I searched 12 crystals that contain titanium for a density of 4.97 g/cm³, allowing 0.20 g/cm³ either way, calculating one candidate at a time with MACE-MPA-0 in MACE.

I already had the mean atomic mass of each candidate. The list follows.

<table>
<tr><th>candidate</th><th>structure</th><th>mean atomic mass (u)</th></tr>
<tr><td>Ti2TaPd3Si3</td><td>Amm2</td><td>75.6</td></tr>
<tr><td>TiAl2Ni</td><td>I4/mmm</td><td>40.1</td></tr>
<tr><td>ScTi6Nb</td><td>P-6m2</td><td>53.1</td></tr>
<tr><td>HfTi3O8</td><td>I4/mmm</td><td>37.5</td></tr>
<tr><td>TiCo</td><td>WC type</td><td>53.4</td></tr>
<tr><td>Ti3NbSi8</td><td>Pmm2</td><td>38.4</td></tr>
<tr><td>TiTaNb2Co8</td><td>R3m</td><td>73.8</td></tr>
<tr><td>Hf3TiO8</td><td>P-4m2</td><td>59.3</td></tr>
<tr><td>Zr2HfTiO8</td><td>C222</td><td>44.7</td></tr>
<tr><td>TiGe2SnO6</td><td>P4/mmm</td><td>40.8</td></tr>
<tr><td>LaTi2AlO6</td><td>Pmn2_1</td><td>35.8</td></tr>
<tr><td>TiSnS4</td><td>Cmmm</td><td>49.1</td></tr>
</table>

For crystals that contain titanium, the earlier data suggest a pattern: the mean atomic mass and the density mostly rise together. So when I needed a higher density, I looked at candidates with a higher mean atomic mass.

For the first candidate, Ti3NbSi8, I obtained 4.41 g/cm³. The value lies below the target, so I went on to TiGe2SnO6, whose mean atomic mass is higher (40.8 u). It gave 5.41 g/cm³. The last two results place the target at a mean atomic mass of about 39.7 u on a straight line. Nearest among the remaining crystals is TiAl2Ni (40.1 u), which gave 4.84 g/cm³. This crystal is the one I was looking for, so the search ends here.